For Sr2MnFeO6 (P4/mmm), we look for the biaxial strain in the (100) plane that brings the volume per atom to 10.704 Å³, to within 0.020 Å³, using PBEsol calculations in VASP 6.6.1. The available settings are limited to -1.6, -0.8, 0, +0.8 and +1.6 %.

At 0 %, the first result is 10.953 Å³. The current value is too high. It is known that stretching a crystal usually gives it more volume, so -0.8 % is the sensible next setting. It gives 10.833 Å³.

A linear estimate from the last two runs points to about -1.66 %. The closest setting we can use is -1.6 %, and it gives 10.714 Å³. Close enough to 10.704 Å³, so no further runs are needed.